Which of 9 crystals of space group P6_3/m has an elastic constant C44 of 28.85 GPa, within 2.00 GPa? The elastic constant C44 is calculated for one candidate at a time, with PBE in the unnamed code.

Earlier calculations provide the formation energy of all candidates. They are collected in the table below.

| candidate | formation energy (eV/atom) |
|---|---|
| Ge3Sb4 | 0.245 |
| Sr3GaN3 | −0.621 |
| Hf3Ru2 | −0.209 |
| Sc3Ru2 | −0.278 |
| Ge3N4 | −0.001 |
| Sn3N4 | 0.354 |
| Si3N4 | −1.060 |
| Sr3AlN3 | −0.784 |
| Sn3P4 | 0.236 |

The search was guided by earlier results for crystals of space group P6_3/m. In these, the elastic constant C44 is mostly lower where the formation energy is higher.

The search starts with Sr3AlN3. The result is 36.84 GPa. The result is above the target. So the next candidate has a higher formation energy: Sr3GaN3, at −0.621 eV/atom. It gives 37.03 GPa. The value for Sr3GaN3 moved away from the target, against expectation. The formation energy is therefore not the whole story. The search goes on. As the value exceeds the target, the next candidate is chosen with a higher formation energy. This is Sc3Ru2 (−0.278 eV/atom), which yields 29.76 GPa. This crystal is therefore the one sought.